### Determination of the biaxial strain in the (11-20) plane that yields a target minimum optical phonon frequency in Al3SbAs2 (P3m1)

The aim is to identify the biaxial strain in the (11-20) plane for which Al3SbAs2 (P3m1) exhibits a minimum optical phonon frequency of 36.24 cm⁻¹ within 0.60 cm⁻¹. The calculations employ PET-OMat-S+D3(BJ) as implemented in UPET. Runs could be performed exclusively at -4.5, -3, -1.5 and 0 %, and no intermediate settings were considered.

The search starts at 0 % and returns 49.32 cm⁻¹. A result that is too high at the outermost setting leaves only one direction open. The subsequent run therefore used −3 %, for which the value was 39.49 cm⁻¹. A straight line through the last two runs reaches the target at approximately −4.0 %. The nearest available setting, −4.5 %, gives 36.55 cm⁻¹. The value thus meets the target of 36.24 cm⁻¹ within the stated tolerance, and the search ends here after three runs.